We used UPET with PET-MAD-S 1.6 to work out which strain along [001] under uniaxial stress gave La4LuSc3O12 (P-1) a volume per atom of 13.477 Å³, allowing 0.010 Å³ either way. Only the settings -1, 0, +1 and +2 % are admissible for the calculations.

Our first try was at 0 %, which came out at 13.549 Å³. At this point the value was too high. We knew that stretching a crystal usually gives it more volume, so we moved to -1 %, which gave 13.483 Å³. That landed within the tolerance, which ended the search.